The question here is at which isotropic strain the minimum direct gap of SiO2 (P3_221) reaches 5.78 eV, within 0.03 eV. We answer it with PBE calculations in the unnamed plane-wave code. For this question the available settings are 0, +1.5, +2.25 and +3 %. Intermediate values cannot be run.

We start at 0 % and obtain 6.01 eV. Because the first run already sat at the end of the range and came out too high, every remaining setting lies on one side of it. We therefore continued with +2.25 % and obtained 5.62 eV.

Following a straight line through the last two runs leads to roughly +1.33 %. The closest available setting, +1.5 %, yields 5.79 eV. That is close enough to the target of 5.78 eV, and the search stops after three runs.